Adjustment of share of Se replaced by S to reach the required mean nearest-neighbour distance of Se (P3_121)

The task is to determine the share of Se replaced by S that brings the mean nearest-neighbour distance of Se (P3_121) to 2.149 Å within 0.006 Å. All runs use PBE+D3(BJ) in CP2K 2026.2. The set of permitted settings is 0, 33.3, 66.7, 75 and 100 %. Runs outside this set are not possible.

Starting at 75 %, the calculation gives 2.135 Å.

Since the result falls short of the target and a single point gives no direction, a probe at 66.7 % follows. It returns 2.151 Å. This satisfies the tolerance, so no further runs are needed. Total: two runs.